A target density among crystals of space group I4mm

We look for a density of 6.676 g/cm³, to within 0.200 g/cm³, among 15 crystals of space group I4mm, calculating the candidates one by one with MACE-MPA-0 in MACE.

Each candidate comes with a known mean atomic mass, as listed below.

| candidate | mean atomic mass (u) |
|---|---|
| MnFeCo | 57 |
| HfSnPb2O6 | 81 |
| BaFe2SbP | 80 |
| Hf2VCN2 | 75 |
| ZrNbWN3 | 68 |
| Zn2FeRu3Pb2 | 113 |
| ScIrSi3 | 64 |
| Ca3BiPO7 | 39 |
| BaSrMoO4 | 55 |
| SrLi2TaNbO7 | 41 |
| TaNbMoC3 | 68 |
| HfMoGe | 116 |
| HfTi2N2O | 53 |
| BaSr3Zr2Sn2O12 | 51 |
| YSc3GaN5 | 36 |

For crystals of space group I4mm, earlier results suggest that the density is mostly higher where the mean atomic mass is higher. We let this guide the search.

HfSnPb2O6 goes first, with a density of 9.324 g/cm³.

Too high, so we move to a lower mean atomic mass and try BaSrMoO4 (55 u). Its result is 5.825 g/cm³.

Drawing a straight line through the last two points, we expect the target at a mean atomic mass of roughly 61 u. ScIrSi3, with 64 u, is nearest among those left. Its result is 6.575 g/cm³.

This crystal meets the target of 6.676 g/cm³ within the tolerance, which ends the search after three runs.